The aim is to establish, by PBE calculations in VASP, the biaxial strain in the (111) plane at which the volume per atom of AlN (zinc blende) equals 10.83 Å³ to within 0.03 Å³. For this study, calculations are possible at -2, -1, 0, +1 and +2 % and at no other setting.

A first calculation at 0 % yields 10.66 Å³.

With the current result too low, the search moves to +1 %, because stretching a crystal usually gives it more volume. The new value is 10.83 Å³. The search is complete after two runs: +1 %, with a value of 10.83 Å³.